Selecting from crystals that contain tin by effective hole mass

This section searches 8 crystals that contain tin for an effective hole mass of 0.611 mₑ, within 0.060 mₑ. Each candidate is calculated in turn with rSCAN in VASP. Before these calculations, all structures were relaxed with PBE. Previous calculations provide the minimum direct gap of all candidates. The table below lists them.

```
candidate            minimum direct gap (eV)
Si2GeSnO8 (Pm)                          2.66
SnSiO4 (P6_3)                           3.55
Si2SnC3 (Imm2)                          1.49
Pt2Sn2SeS7 (Cm)                         1.34
HfSnO4 (P2/c)                           3.87
BaSr2Ti2SnO9 (P3m1)                     2.88
Mg2GeSnO6 (R3)                          3.71
SnC (R3m)                               0.91
```

For crystals that contain tin, earlier results link minimum direct gap and effective hole mass. A higher value of one mostly comes with a higher value of the other. The choice of candidates follows this.

A first calculation for SnC yields an effective hole mass of 0.199 mₑ. This result is too low. A crystal with a larger minimum direct gap is therefore next. This is Si2SnC3, with a minimum direct gap of 1.49 eV. It gives 0.574 mₑ. This value is close enough to the target. No further crystal is checked.